The task is to find, among 11 films with (111) faces, a crystal with a surface energy of 3.582 J/m², to within 0.100 J/m², calculating one candidate at a time with PET-OMat-S in UPET.

The earlier calculations give us the mean nearest-neighbour distance of every candidate, as the table shows:

| candidate | crystal structure | film | mean nearest-neighbour distance (Å) |
|---|---|---|---|
| FePt3(111) | Cu3Au type | 6.7 Å | 2.71 |
| Fe(111) | bcc | 5.6 Å | 2.38 |
| Ba(111) | fcc | 3.6 Å | 4.52 |
| TiAl3(111) | Cu3Au type | 6.8 Å | 2.75 |
| Ag3Pd(111) | Cu3Au type | 9.4 Å | 2.85 |
| Cr(111) | bcc | 7.3 Å | 2.33 |
| Mo(111) | bcc | 8.1 Å | 2.58 |
| Ni3Cu(111) | Cu3Au type | 10.1 Å | 2.47 |
| MnPt3(111) | Cu3Au type | 8.9 Å | 2.73 |
| ZnPt3(111) | Cu3Au type | 9.1 Å | 2.73 |
| SrF2(111) | fluorite | 13.5 Å | 2.52 |

We lean on earlier results for films with (111) faces here, which show that those with a larger mean nearest-neighbour distance mostly have a lower surface energy.

First up is MnPt3(111), which gives 1.568 J/m². The value is too low. The next choice is therefore Cr(111), which has a smaller mean nearest-neighbour distance of 2.33 Å, and its result is 3.592 J/m². With that result, close to 3.582 J/m², this crystal is the one the search was looking for.